**Selecting by ionisation energy among films that contain arsenic**

The task is to identify, from 9 films that contain arsenic, a crystal whose ionisation energy equals 4.839 eV within 0.020 eV. I proceed candidate by candidate, calculating the ionisation energy with r2SCAN in GPAW. The atomic positions and cell shapes are those obtained by an earlier relaxation with LDA. For each candidate I already have the band gap from previous calculations, which the following table lists.

| candidate | crystal structure | film | band gap (eV) |
|---|---|---|---|
| Ga3SbAsP(100) | Imm2 | 10.1 Å | 0.67 |
| GaInBiAs(11-20) | P3m1 | 4.3 Å | 1.62 |
| GaInAsP(11-20) | R3m | 8.1 Å | 1.46 |
| Ga3AlAs4(010) | Cm | 9.9 Å | 1.64 |
| Al2BiAs(11-20) | R3m | 8.4 Å | 0.94 |
| GaAs(110) | Pa-3 | 12.2 Å | 0.48 |
| Ga3AsP2(100) | I-4m2 | 7.7 Å | 1.31 |
| GaAlAs2(010) | Cm | 11.9 Å | 1.68 |
| BeGeAs2(11-20) | R3m | 7.6 Å | 0.39 |

My choice is guided by earlier results for films that contain arsenic, in which those with a larger band gap mostly also show a higher ionisation energy. The search starts with Ga3AlAs4(010). Its ionisation energy is 5.467 eV. This is too high, so I turned to a crystal with a smaller band gap: GaAs(110), whose band gap is 0.48 eV. It gives 4.806 eV. The straight line through the previous two points meets the target at a band gap near 0.54 eV. I chose Ga3SbAsP(100), at 0.67 eV, as the nearest remaining candidate and found 4.844 eV. This crystal is the one sought, and three runs were enough to find it.